**Search for a target band gap among crystals of space group Cm**

The aim is to find, among 14 crystals of space group Cm, one with a band gap of 0.552 eV to within 0.100 eV. Candidates are calculated one after another using r2SCAN in VASP. For the relaxation of the structures, which was done first, PBEsol was used. The table below gives the mean atomic mass of each candidate, which is available in advance.

| candidate | mean atomic mass (u) |
|---|---|
| AlIn2BN4 | 40 |
| Mg2GeSnO6 | 34 |
| FeCoPd4 | 90 |
| Al2GaB2N5 | 22 |
| Sc2AlN3 | 26 |
| AlIn2N3 | 50 |
| AlGaIn4As6 | 84 |
| Ni3Sn2BiSb | 106 |
| Cs6ZnSnS6 | 84 |
| AlGaTe3 | 96 |
| Si3GeC4 | 26 |
| ZrTa2PbSe8 | 108 |
| CdHg3Te4 | 153 |
| GaAlN2 | 31 |

Previous results show a trend within crystals of space group Cm: a higher mean atomic mass mostly goes with a smaller band gap. The search uses this to choose. For the first candidate, FeCoPd4, the band gap comes out as 0.000 eV. Because the last result is too low, AlGaIn4As6 is chosen next for its lower mean atomic mass, 84 u. It yields 0.557 eV. The result matches the target of 0.552 eV within the tolerance, so this is the crystal that was looked for.